**The ionisation energy of films with (11-20) faces: a screening**

Among 10 films with (11-20) faces, we look for one that reaches an ionisation energy of 5.21 eV, within 0.06 eV, calculating each candidate with rSCAN in GPAW. The crystal structures come from an earlier relaxation with PBEsol.

Earlier calculations provide the following values of the band gap for the candidates.

```
candidate             crystal structure                    film  band gap (eV)
Zn5Si5Te2C5S3(11-20)                  –  8 Å, Te at the surface          0.811
AlWN2(11-20)                       P3m1                   5.9 Å          0.450
GaAlN2(11-20)                      R-3m                   8.8 Å          0.741
CsNbF6(11-20)                       R-3                   8.0 Å          6.159
VInC2(11-20)                        R3m                  10.2 Å          0.418
Si2Ge(11-20)                       P3m1         7.8 Å, H-capped          1.453
SiGe(11-20)                        R-3m         5.9 Å, H-capped          1.734
InN(11-20)                     wurtzite                   5.3 Å          0.612
ZnHgTeSe(11-20)                    P3m1                   4.3 Å          2.303
GaP(11-20)                     wurtzite                   7.7 Å          2.024
```

The choice follows a trend from earlier results for films with (11-20) faces: those with a larger band gap mostly have a higher ionisation energy.

We begin with ZnHgTeSe(11-20) and obtain 5.88 eV. A smaller band gap should bring the value down, so we try SiGe(11-20) (1.734 eV) and find 4.92 eV. A straight line through the last two results puts the target at a band gap of about 1.906 eV. Among the crystals left, GaP(11-20) comes nearest with 2.024 eV, and it gives 5.88 eV. The results collected so far and the rule behind the search point to a band gap between 1.734 eV and 2.024 eV. The untried candidates do not reach into this window, so the search closes without a find. Of the crystals computed, SiGe(11-20) comes closest, with 4.92 eV.